## Targeting a specified elastic constant C12 in OsO2 (rutile) through control of pressure

The question addressed is which pressure brings the elastic constant C12 of OsO2 (rutile) to 329.74 GPa, within 2.00 GPa. Answers are obtained from PBEsol calculations carried out in VASP. Within this study, a crystal can be evaluated at 0, 2.5, 5 and 7.5 GPa only.

The search begins at 0 GPa, where the result is 298.84 GPa. The first run used the extreme setting, and the value it gave is too low. Only settings on one side of the range remain, so 2.5 GPa is tried next. It gives 313.90 GPa. The last two results, joined by a straight line, point to about 5.1 GPa. Calculation at the nearest available setting, 5 GPa, returns 328.96 GPa. This value satisfies the tolerance, and the search therefore ends.